The question for ZrTiPb2O6 (R3m) is at which strain along [0001] under uniaxial stress its volume per atom reaches 13.18 Å³, within 0.01 Å³. We are answering it with PBEsol calculations in VASP. Runs are only possible at -3, -2, -1 and 0 %.

Starting from 0 %, we get 13.32 Å³.
So far the result is too high. Since stretching a crystal usually gives it more volume, we moved to −2 % next, and that gave 13.18 Å³.
This is close enough to the target of 13.18 Å³, and we stop after two runs.